Using SevenNet with SevenNet-l3i5, candidates from 8 crystals that contain phosphorus are calculated one by one until the elastic constant C12 matches 27.2 GPa within 1.0 GPa.

Known from earlier calculations, the mean nearest-neighbour distance of each candidate is given in the following table.

```json
[
  {"candidate": "ZnPbPF", "structure": "P4/nmm", "mean nearest-neighbour distance (Å)": 2.524},
  {"candidate": "GaP", "structure": "zinc blende", "mean nearest-neighbour distance (Å)": 2.384},
  {"candidate": "Sr2NiCuP2", "structure": "P-6m2", "mean nearest-neighbour distance (Å)": 2.610},
  {"candidate": "ZrNiP", "structure": "P-62m", "mean nearest-neighbour distance (Å)": 2.468},
  {"candidate": "MgSnP2", "structure": "P3m1", "mean nearest-neighbour distance (Å)": 2.519},
  {"candidate": "Ba3MgP2O", "structure": "P4/mmm", "mean nearest-neighbour distance (Å)": 2.578},
  {"candidate": "In3AsP2", "structure": "P3m1", "mean nearest-neighbour distance (Å)": 2.593},
  {"candidate": "In2AsP", "structure": "P-4m2", "mean nearest-neighbour distance (Å)": 2.617}
]
```

The choice is guided by earlier results for crystals that contain phosphorus, where a lower elastic constant C12 is mostly found together with a larger mean nearest-neighbour distance. The search begins with ZrNiP, whose elastic constant C12 is 162.3 GPa. Since the result is too high, we pick a crystal with a larger mean nearest-neighbour distance, namely In2AsP (2.617 Å), and get 25.6 GPa. Drawing a straight line through the last two results gives a mean nearest-neighbour distance of about 2.615 Å. The closest remaining candidate is Sr2NiCuP2, at 2.610 Å, which gives 49.9 GPa. The search ends here with no crystal found. The results and the guiding rule indicate that reaching the target of 27.2 GPa would need a mean nearest-neighbour distance between 2.610 Å and 2.617 Å. None of the remaining candidates has a mean nearest-neighbour distance in that interval. Closest was In2AsP, at 25.6 GPa.